# The thickness of a hydrogen-capped film with (110) faces at which GeSn (zinc blende) reaches the wanted band gap

I looked for the thickness of a hydrogen-capped film with (110) faces at which GeSn (zinc blende) has a band gap of 1.543 eV, within 0.060 eV. The runs used AM05 in SIESTA. The structures were relaxed first, with PBE. These calculations used them as they were. Keep in mind that the settings are limited to 4.4, 6.6, 8.8 and 11 Å.

First I tried 6.6 Å. The result was 1.006 eV. That is too low. One run doesn't tell which way to go, so I ran a second one at 8.8 Å. It gave 0.612 eV. The value moved away from the target, so I turned around. A run at 4.4 Å gave 1.574 eV. This lies within the tolerance of the target. The search took three runs.